This memo tracks a search on CdTe (zinc blende). The strain along [110] under uniaxial stress is varied until the volume per atom is 34.40 Å³ within 0.03 Å³. All runs use bond-order in LAMMPS. Runs are possible at -2.4, -1.2, 0, +1.2 and +2.4 % only.

At −2.4 %, the first calculation gives 33.76 Å³. The last result was too low. The next step follows because stretching a crystal usually gives it more volume. It is 0 %, which gives 34.09 Å³. A straight line through the last two runs reaches the target at about +2.3 %. The nearest available setting is +2.4 %. It gives 34.40 Å³. This is within the tolerance. The search ends after three runs.